This memo records a search for the pressure at which HfTi3Si4 (Pmmm) reaches a volume per atom of 14.188 Å³, give or take 0.040 Å³. All runs use PBEsol in GPAW. For this check, calculations are possible at 0, 2.5, 5 and 7.5 GPa only, and I cannot add intermediate settings.

My first setting was 0 GPa, which gives 14.910 Å³. The value so far is too high. Since pressure lowers the volume per atom, I moved to 2.5 GPa, which gave 14.648 Å³. A linear estimate from the last two points puts the target near 6.9 GPa. I ran the closest setting, 7.5 GPa, and got 14.196 Å³. That is within tolerance, so I stopped there.